## Tuning the shortest interatomic distance of BeTe (rock salt) by isotropic strain

Goal: a shortest interatomic distance of 2.679 Å (within 0.005 Å) for BeTe (rock salt), reached by changing the isotropic strain. Calculations were done with PBEsol in the unnamed code. Runs were only possible at -2.43, -2.38, 0 and +1.04 %.

The first run, at −2.38 %, gave 2.588 Å. Because stretching the lattice lengthens the bonds and the last result was too low, the next setting followed directly: +1.04 %. Its run gave 2.678 Å. The value was within the tolerance, so we stopped after two runs.